## The elastic constant C44 of GeTe (R3m) as a function of pressure: locating the target

We want the pressure at which the elastic constant C44 of GeTe (R3m) comes to 64 GPa, give or take 2 GPa, and we are finding it with PBEsol in VASP. Only 0, 1.5, 3 and 4.5 GPa are open to us as settings for the runs.

We started at 0 GPa and got 41 GPa. A value that is too low from the very end of the range narrows things down to one side. Our next run therefore used 3 GPa, and it returned 64 GPa. This meets the target of 64 GPa within the tolerance, and the search is finished.